### ZnCdW2O8 (P2): solving for the biaxial strain in the (001) plane that yields a given minimum direct gap

At what biaxial strain in the (001) plane does ZnCdW2O8 (P2) reach a minimum direct gap of 2.880 eV, to within 0.005 eV? To find out, we run PBEsol calculations in Quantum ESPRESSO at several settings. Only the following settings are available for runs: -3, -2, -1 and 0 %.

Our first setting is 0 %, which gives 2.950 eV.

With the first run at the end of the range already too high, every remaining candidate lies on one side. The workflow picks −1 % and obtains 2.917 eV.

A straight line through the last two runs reaches the target at about −2.1 %. The nearest available setting is −2 %, which gives 2.883 eV.

Since the value is within the tolerance, the workflow stops at this point.